**Search for an elastic constant C11 target among crystals of space group P4_2/nmc**

Among 8 crystals of space group P4_2/nmc, a crystal is sought whose elastic constant C11 is 29.20 GPa ± 5.00 GPa. Candidates are calculated one by one with r2SCAN+D3(BJ) in the unnamed plane-wave code. For each candidate, the mean nearest-neighbour distance is available from earlier calculations. The values are these:

| candidate | mean nearest-neighbour distance (Å) |
|---|---|
| MgI2 | 2.74 |
| ZnI2 | 2.62 |
| SnS2 | 2.41 |
| HgI2 | 2.82 |
| CuI2 | 2.53 |
| SiS2 | 2.15 |
| SnTe2 | 2.78 |
| GeS2 | 2.23 |

For crystals of space group P4_2/nmc, earlier results indicate that the elastic constant C11 is mostly lower where the mean nearest-neighbour distance is larger. The search uses this as a guide. Starting with SnS2, the calculated elastic constant C11 is 106.04 GPa. The result exceeds the target. The next candidate has a larger mean nearest-neighbour distance: MgI2 (2.74 Å), giving 32.42 GPa. This crystal is the one sought, and the search ends after two runs.